Crystals that contain indium: selection by density

To identify which of 10 crystals that contain indium had a density of 6.265 g/cm³ within 0.200 g/cm³, the candidates were calculated individually with PBEsol in VASP 6.6.1. The candidates are listed below together with their mean atomic mass, which was known in advance.

| candidate | mean atomic mass (u) |
|---|---|
| AlGaIn4N6 (P3) | 53.34 |
| Y3InO (Pm-3m) | 79.51 |
| InCoAgAu (I-4m2) | 119.65 |
| Ga4InSb3N2 (R3m) | 78.70 |
| Sc2AlInS6 (R3) | 42.41 |
| In4TeSeO4 (Cmmm) | 72.98 |
| GaIn2As2P (P-4m2) | 80.03 |
| ZrInN2 (P4/mmm) | 58.51 |
| InAg3 (Cmmm) | 109.61 |
| Ga2In2Te3Se (Pmm2) | 103.86 |

Earlier results for crystals that contain indium showed that those with a higher mean atomic mass mostly had a higher density, and this guided the choice of candidates.

The first candidate was InCoAgAu, whose density came out as 12.390 g/cm³. The value lay above the target, so the search moved to a lower mean atomic mass. For ZrInN2, with 58.51 u, the calculation gave 7.799 g/cm³. As the value exceeded the target, the next candidate was Sc2AlInS6, whose mean atomic mass was lower at 42.41 u. The result was 3.518 g/cm³. A straight line through the last two results put the target at a mean atomic mass of about 52.74 u. Of the candidates left, AlGaIn4N6 came nearest, at 53.34 u, and it gave 6.404 g/cm³. This crystal satisfied the requirement of 6.265 g/cm³, and the search closed after four runs.